Runs with PBEsol in VASP 6.6.1 are used to find the biaxial strain in the (0001) plane at which Sc2GaInO6 (R3) reaches a minimum direct gap of 3.35 eV. A deviation of up to 0.01 eV is accepted. The settings available for runs are -3.6, -2.4, -1.2 and 0 %, and no others.

We start at 0 %. The result is 3.25 eV. The first run sat at the edge of the available settings. Its value came out too low. All remaining candidates lie on one side, and −1.2 % is next. It yields 3.31 eV. A straight line through the last two runs reaches the target at about −2.0 %. The nearest available setting is −2.4 %. It gives 3.35 eV. The tolerance is met, so the search ends. It took three runs in total.